Strain along [100] under uniaxial stress and the density of Ti3Nb2Ru5 (P2/m)

The aim of this series of runs is to find the strain along [100] under uniaxial stress at which the density of Ti3Nb2Ru5 (P2/m) reaches 9.285 g/cm³, within 0.004 g/cm³. Each run is an r2SCAN calculation in VASP. Because runs are possible only at -0.8, 0, +0.8 and +1.6 %, any setting outside this list lies beyond what the data set can address.

At 0 %, the starting point, the calculation yields 9.257 g/cm³. The value so far was too low, and since stretching a crystal usually lowers its density, the search moved to -0.8 %, which gave 9.285 g/cm³. The result falls within the tolerance around the target 9.285 g/cm³, which ended the search after two runs.